Finding the biaxial strain in the (001) plane that gives GaInSbAs (Pmm2) the wanted in-plane stress

In this exercise, the biaxial strain in the (001) plane is varied until the in-plane stress of GaInSbAs (Pmm2) lies within 0.2 GPa of −1.8 GPa. The in-plane stress is calculated with PET-MAD-S 1.6 in UPET. Runs can only be set up at the following settings: -2.4, -1.2, +1.2 and +2.4 %.

The search begins at +1.2 %, which gives 0.9 GPa.

So far the result is too high, and it is known that more stretching needs more tensile stress. The search therefore continues with −2.4 % and obtains −1.9 GPa.

Since this is within the tolerance, no further runs are needed. In total the search took two runs.